This section searches for the pressure that brings the mean nearest-neighbour distance of Al2GaAs3 (Cmcm) to 2.446 Å, within 0.003 Å. All runs use PBE in GPAW. For this question, the available settings are 0, 2, 4, 6 and 8 GPa, and we cannot compute any values in between.

We begin with a run at 0 GPa, which gives 2.477 Å.
So far the result is too high. We know that pressure usually brings the atoms closer together. This points to 4 GPa, which yields 2.447 Å.
The search stops here, with two runs in total, because this value matches 2.446 Å closely enough.